There are 13 crystals of four elements to choose from. The target is a band gap of 4.1 eV, with a tolerance of 0.1 eV. The candidates are calculated one after another with revTPSS in VASP 6.6.1. These calculations start from structures that had already been relaxed with PBE.

The following table gives the mean atomic mass of each candidate, which is already known.

```
candidate,structure,mean atomic mass (u)
Al3InCd2O8,R-3m,39.18
MgGe2PbN4,Cm,54.10
RbHfCuN2,P-4m2,71.10
ZnAlNi6C2,P4/mmm,46.85
KScTi2O6,P4/mmm,27.58
SnPb4Se3S2,R-3m,124.85
Al3Ga2Sb4As,R3m,78.24
Mn3Co3AsP2,P-62m,53.16
HfTiV2O8,Pm,38.02
BaSrCu2O4,Amm2,52.00
KNiP3O9,R3,23.91
Zr2NbVSi4,Pmmm,54.83
Ca2Li2Mg2O5,P-3m1,20.24
```

The choice of candidate follows earlier results. For crystals of four elements, the band gap mostly falls as the mean atomic mass rises. The search begins with KNiP3O9. Its band gap is 2.3 eV. Since the value is too low, the search moves to a lower mean atomic mass. The next candidate is Ca2Li2Mg2O5, with 20.24 u. It gives 4.1 eV. The target of 4.1 eV is met within the tolerance. The search over crystals took two runs.